### The minimum direct gap of WSeS (single layer) as a function of biaxial strain in its plane

The question addressed here is at which biaxial strain in its plane the minimum direct gap of WSeS (single layer) equals 1.499 eV to within 0.020 eV. Calculations with PBE in GPAW 26.7.0 are used to answer it. The available runs are restricted to the settings 0, +0.8, +1.6 and +3.2 %.

The search starts at +3.2 %, where the result is 1.343 eV. Because the initial run was made at the extreme setting and its value was too low, the search could continue in one direction only. At +1.6 % the value is 1.508 eV. With this result the target of 1.499 eV is met within the tolerance, and the search ends. From interpolation between the runs, exactly 1.499 eV corresponds to a setting of about +1.687 %.